For CrAgTe2 (R3m) we search for the biaxial strain in the (0001) plane that gives a maximum zone-centre phonon frequency without LO shift of 184.90 cm⁻¹ within 0.60 cm⁻¹. Each run is a SevenNet-l3i5 calculation in SevenNet 0.13.0. Calculations can be done at 0, +1, +2 and +3 %, and at no other setting.

A first calculation at +2 % yields 188.80 cm⁻¹.

That is too high, and a single run does not tell us which way to go, so we make a second run at +3 %. It gives 184.63 cm⁻¹. This is within the tolerance, and the search is complete after two runs.